# Searching crystals of space group Cm for a chosen minimum direct gap

We searched 9 crystals of space group Cm for one with a minimum direct gap of 0.40 eV, within 0.05 eV, computing the minimum direct gap of each candidate in turn with r2SCAN+D3(BJ) in VASP. The table below lists the formation energy of each candidate, as known from earlier calculations.

```json
[
  {"candidate": "ZnCdBr2Cl2", "formation energy (eV/atom)": -1.27},
  {"candidate": "Sb6Te4Se4S", "formation energy (eV/atom)": -0.22},
  {"candidate": "MgSn5O6", "formation energy (eV/atom)": -1.61},
  {"candidate": "Ga2InTeSe2", "formation energy (eV/atom)": -0.56},
  {"candidate": "BiSb5Te9", "formation energy (eV/atom)": -0.16},
  {"candidate": "W2SnSe2S4", "formation energy (eV/atom)": -0.52},
  {"candidate": "WMo3Se2S6", "formation energy (eV/atom)": -0.96},
  {"candidate": "ZrSn3S8", "formation energy (eV/atom)": -0.87},
  {"candidate": "ScB7N8", "formation energy (eV/atom)": -1.24}
]
```

Since crystals of space group Cm with a higher formation energy have mostly shown a smaller minimum direct gap in earlier results, the candidates are chosen with this in mind.

We started with WMo3Se2S6, which gives 1.57 eV.

The result exceeds the target, so the next choice was W2SnSe2S4, with its higher formation energy of −0.52 eV/atom. It gives 0.64 eV.

This is too high, so we turned to a crystal with a higher formation energy: Sb6Te4Se4S, whose formation energy is −0.22 eV/atom, gives 0.37 eV.

That is close enough to the target, 0.40 eV, and the search ends with this crystal after three runs.